The 12 candidates are films that contain indium, and the aim is an ionisation energy of 5.398 eV within 0.040 eV. Calculations use HSE06 in VASP 6.6.1, one candidate per run. The crystal structures had been relaxed with a different method, r2SCAN, before these calculations.

Earlier calculations give the following values of band gap for the candidates.

| candidate | crystal structure | film | band gap (eV) |
|---|---|---|---|
| In2AsP(11-20) | R3m | 10.6 Å | 1.5 |
| Ga3In2As5(010) | Cm | 4.1 Å | 2.3 |
| CuInS2(110) | I-42d | 7.8 Å | 1.7 |
| Al4InSb4P(100) | I-4 | 9.6 Å | 0.9 |
| Al2InSbAs2(100) | Imm2 | 8.4 Å | 1.5 |
| Ga3In2Sb5(100) | Imm2 | 6.7 Å | 0.7 |
| GaInP2(11-20) | P3m1 | 4.0 Å | 2.6 |
| YSc2AlInN5(010) | Imm2 | 9.2 Å | 2.1 |
| ScIn2N3(100) | Cmc2_1 | 16.0 Å | 2.2 |
| In2CuAsSe2(100) | I-4m2 | 4.2 Å | 1.4 |
| AlGa3InP5(11-20) | R3m | 7.8 Å | 2.0 |
| Ga2In3Sb2As3(11-20) | R3m | 8.6 Å | 1.4 |

Previous results for films that contain indium indicate that a larger band gap mostly comes with a higher ionisation energy. Candidates were chosen with this in mind. Al4InSb4P(100) is calculated first. Its ionisation energy comes out as 5.212 eV. Below target, so the next candidate has a larger band gap: In2CuAsSe2(100) at 1.4 eV, giving 5.412 eV. This crystal matches the target, so the search is stopped. Total: two runs.